The target is a density of 6.2 g/cm³, within 0.1 g/cm³. The candidates are 10 crystals of space group P2 that contain silicon. They are calculated one after the other with PBE in the unnamed plane-wave code.

Already known for all candidates is the mean atomic mass, listed here:

| candidate | mean atomic mass (u) |
|---|---|
| Si2GeSn3O12 | 37.61 |
| SiGe2Sn3O12 | 40.08 |
| Si4GeSn3 | 67.64 |
| SiGeSnAs4 | 74.16 |
| TaNbVSi6 | 54.81 |
| TiVSi2Ge2 | 50.04 |
| TaNbWSi6 | 69.58 |
| TaNbMoSi6 | 59.81 |
| SnSiO4 | 35.13 |
| TiTaNbSi6 | 54.47 |

Earlier results for crystals of space group P2 that contain silicon show that a higher mean atomic mass mostly goes with a higher density. This guides the choice among these candidates.

TiVSi2Ge2 is calculated first and gives 5.8 g/cm³.

Since the result is too low, the next choice is TiTaNbSi6, with a higher mean atomic mass of 54.47 u. The calculation gives 6.2 g/cm³.

The result matches the target within the tolerance. The search ends with this crystal after two runs.